The volume per atom of In2SbAs (P-4m2) is to be brought to 31.107 Å³, within 0.300 Å³, by varying the share of In replaced by Al. Each run is a PBEsol calculation in Quantum ESPRESSO 7.5. Only the settings 0, 25, 50, 75 and 100 % are available for runs.

First run: 100 %, giving 25.876 Å³. With the first run at the edge of the range already too low, the remaining candidates all lie on one side. The next is 50 %, with 28.400 Å³.

Since the last step fell short, the search goes on to 25 %, which gives 29.806 Å³. A linear estimate from the last two runs gives about 2 %. The next run uses the nearest setting, 0 %, and gives 31.304 Å³. This matches the target of 31.107 Å³ within the tolerance, so the search ends after four runs.

Summary of all runs, in chronological order:

```
share replaced (%)  volume per atom (Å³)
100                               25.876
50                                28.400
25                                29.806
0                                 31.304
```